To find the share of In replaced by Zn that gives In2SbAs (P-4m2) a lattice parameter a of 4.30 Å within 0.01 Å, I ran a series of r2SCAN calculations with GPAW. Only a fixed set of settings could be run, namely 0, 6.25, 12.5 and 25 %.

The first run, at 0 %, gave 4.47 Å.

At the extreme setting used first, the result came out too high. This left settings on one side only, and the following run, at 12.5 %, gave 4.41 Å.

The direction was correct, the distance not. At 25 %, further along, the result was 4.30 Å.

The result meets the target of 4.30 Å within the tolerance, which ended the search after three runs.